## Finding the pressure at which Cs2CdS2O6 (R-3m) reaches a chosen lattice parameter a

The aim here is to find the pressure at which the lattice parameter a of Cs2CdS2O6 (R-3m) reaches 5.576 Å, within 0.005 Å. This is done with calculations using PBEsol in VASP. It should be kept in mind that runs are possible only at 0, 1.5, 3 and 6 GPa.

The first run, at 1.5 GPa, gives 5.604 Å. Because pressure usually shortens the lattice parameters, and the value at this point is too high, it makes sense to move to 6 GPa. This run gave 5.527 Å. A linear estimate from the last two runs gives about 3.1 GPa. The next run is therefore made at 3 GPa, the nearest available setting, and gives 5.577 Å. Since this lies within the tolerance, no further runs are needed.